### Screening crystals of four elements for a chosen effective hole mass

Among 14 crystals of four elements, one with an effective hole mass of 4.33 mₑ is sought. The tolerance is 0.10 mₑ. Candidates are calculated one after another with PBE in CP2K 2026.2. The crystal structures had been relaxed with PBEsol before these calculations. The band gap of each candidate is known from earlier calculations. The table lists these values.

| candidate | structure | band gap (eV) |
|---|---|---|
| Cd10Te8SeS | Pm | 0.382 |
| BaSr2Sc2S6 | I4mm | 1.137 |
| MgFePbH6 | F-43m | 0.679 |
| Sc3AlInN5 | Imm2 | 1.065 |
| Li2NbVO6 | P4/m | 0.714 |
| Al2Ga3Sb4As | Imm2 | 0.348 |
| TiSnPb2O6 | Fm-3m | 2.531 |
| SrCaMg4Bi4 | P2/m | 0.556 |
| Na4TlBrCl4 | R-3m | 3.472 |
| Al3InAs2P2 | R3m | 1.455 |
| Al2Ga2Se3S3 | Cm | 0.821 |
| Ba3Nb2PbO9 | P6_3/mmc | 2.668 |
| LaScNb2O8 | I-4 | 3.451 |
| La4HfTi3O14 | R-3m | 2.997 |

For crystals of four elements, earlier results link band gap and effective hole mass. A higher value of one mostly comes with a higher value of the other. The choice of candidates follows this.

Candidate 1 is Al3InAs2P2, with an effective hole mass of 0.27 mₑ. The result is too low. So the search turns to a larger band gap. The choice is Na4TlBrCl4, at 3.472 eV. Its result is 4.33 mₑ. The target of 4.33 mₑ is reached within the tolerance. This crystal is the answer, found after two runs.